At which strain along [0001] under uniaxial stress does the basal-plane phonon-limited resistivity at 300 K of PdTe (NiAs type) reach 22.26 μΩ cm, within 0.10 μΩ cm? Calculations with PBEsol in the unnamed code answer this. Runs can be made at -3.6, -2.4, -1.2 and 0 % only.

The first run is made at 0 %. The result is 25.27 μΩ cm. A result that is too high at an extreme setting leaves settings on one side only. The search therefore continued with −2.4 %. This run gave 23.01 μΩ cm. A straight line through the last two runs reaches the target at about −3.2 %. The nearest available setting is −3.6 %. It gives 22.32 μΩ cm. With 22.32 μΩ cm at −3.6 %, the target is met. The search used three runs.